This section describes a search: at which share of Ti replaced by Zr does the distance to the site's neighbours of Ti2CN (Pmmm) come to 2.125 Å, within 0.004 Å? The calculations were done with PET-MAD-S 1.6, using UPET. Only the settings 0, 4.17, 8.33 and 16.67 % can be computed, and the search is restricted to these values.

A first run at 8.33 % yields 2.198 Å. This is too high, and one run does not tell us which way to go, so a second run is made at 16.67 %. It gives 2.202 Å.

That step moved away from the target. The next run is at 4.17 %, on the other side, and gives 2.191 Å. Still short of the target, though the direction is right. A run at 0 % gives 2.124 Å. Since this is within the tolerance, we stop here.